The question is which of 14 crystals that contain aluminium has a shear modulus equal to 41.75 GPa to within 3.00 GPa. Candidates are calculated one after another with SevenNet-0, using SevenNet 0.13.0. The formation energy of each candidate, known from earlier calculations, is listed below.

| candidate | structure | formation energy (eV/atom) |
|---|---|---|
| LuAlGaInO6 | Cm | -2.448 |
| Zn2AlCuTe4 | Aem2 | -0.430 |
| La3AlO6 | R-3 | -3.296 |
| Al3CoCu | P3m1 | -0.424 |
| TiAl2Co2Ni | P-4m2 | -0.037 |
| Mg10AlBi | C2 | -0.013 |
| AlInB4As2P4 | P-4m2 | -0.136 |
| Al6Ga2SbP7 | Cm | -0.518 |
| Al3InO6 | R3 | -2.625 |
| TaAl12 | Im-3 | -0.106 |
| ZnAl3FeNi3 | P4mm | -0.503 |
| LuAl2GaO6 | R3 | -2.866 |
| Al3AsP2 | Imm2 | -0.599 |
| Al3CoNiRu | P4mm | -0.704 |

Selection rule, valid for crystals that contain aluminium: a higher formation energy mostly indicates a lower shear modulus, according to earlier results.

The first candidate is TiAl2Co2Ni. Its shear modulus is 37.57 GPa. To raise the result, AlInB4As2P4 is chosen, whose formation energy is lower (-0.136 eV/atom). Its value is 34.87 GPa. The result for AlInB4As2P4 moved away from the target, contrary to the rule of thumb. Formation energy therefore does not determine the outcome alone. The search continues. Since the value falls short of the target, the search moves to a lower formation energy. ZnAl3FeNi3, at -0.503 eV/atom, gives 50.07 GPa. Assuming a linear relation between the last two points gives -0.302 eV/atom. The remaining candidate closest to this in formation energy is Al3CoCu (-0.424 eV/atom). Its value is 40.71 GPa. This crystal meets the criterion, which concludes the search.